The task is to find the biaxial strain in the (0001) plane that brings the mean nearest-neighbour distance of GaAlAs2 (P3m1) to 2.465 Å, within 0.001 Å. Each run is a GFN1-xTB calculation in tblite. Only the settings 0, +1.2, +2.4 and +3.6 % are open to us.

The starting point is 0 %. There the value is 2.446 Å. At this point the value is too low. A known fact helps here: stretching a crystal usually moves its atoms apart. It points the search toward +2.4 %. The value for +2.4 % is 2.462 Å. The value moved toward the target but did not reach it. We continue to +3.6 %, which gives 2.465 Å. This meets the target within the tolerance. The search took three runs.